The target is a minimum direct gap of 1.11 eV for WMo3Se8 (Pmm2), with an accepted deviation of 0.01 eV. The required biaxial strain in the (010) plane is found from a series of rev-vdW-DF2 calculations in Quantum ESPRESSO. Only the settings -3.6, -2.4, -1.2 and 0 % are available for runs.

The initial setting is −2.4 %, for which the calculation gives 0.96 eV.

The value obtained so far lies below the target. To determine the direction in which to proceed, a run at −3.6 % is added, and 0.89 eV is obtained.

From a linear estimate based on the last two results, the target is expected near +0.2 %. The closest setting that can be used is 0 %, where 1.11 eV is obtained.

This is within the tolerance around the target of 1.11 eV, and the search is ended after three runs.